I searched 10 crystals of four elements for an effective electron mass of 0.613 mₑ within 0.030 mₑ. The effective electron mass of each candidate was computed individually with LAK in VASP. All structures had first been relaxed using PBE+D3(BJ). For each candidate, the minimum direct gap was already available from earlier calculations. These values are as follows.

```json
[
  {"candidate": "GaIn3TeSe3 (P3m1)", "minimum direct gap (eV)": 0.8},
  {"candidate": "Hf2SnSe3S3 (Cm)", "minimum direct gap (eV)": 1.4},
  {"candidate": "Ga2In2Se3S (R3m)", "minimum direct gap (eV)": 1.1},
  {"candidate": "Hf3SnSe5S3 (P3m1)", "minimum direct gap (eV)": 1.5},
  {"candidate": "AgSbH4O4 (P2/m)", "minimum direct gap (eV)": 1.6},
  {"candidate": "ZrSnN2Cl2 (C2/m)", "minimum direct gap (eV)": 2.2},
  {"candidate": "ZrSn3Se4S4 (P3m1)", "minimum direct gap (eV)": 1.5},
  {"candidate": "SrGeCO (P3m1)", "minimum direct gap (eV)": 1.9},
  {"candidate": "Al4TeSeS2 (P3m1)", "minimum direct gap (eV)": 2.1},
  {"candidate": "Y4TeSeO4 (C2/m)", "minimum direct gap (eV)": 2.1}
]
```

Earlier results for crystals of four elements show that those with a larger minimum direct gap mostly have a larger effective electron mass, and I used this to guide the choice. A first calculation for Ga2In2Se3S gave 0.172 mₑ. To bring the value up, I chose Hf2SnSe3S3, whose minimum direct gap is larger at 1.4 eV. Its result was 0.517 mₑ. With the result too low, a larger minimum direct gap was called for, and Hf3SnSe5S3 (1.5 eV) came next, giving 0.551 mₑ. A straight line through the last two results put the target at a minimum direct gap of about 1.7 eV. Of the remaining candidates, AgSbH4O4 came nearest (1.6 eV) and gave 0.626 mₑ. With this result inside the tolerance, this crystal is the one sought, found after four runs.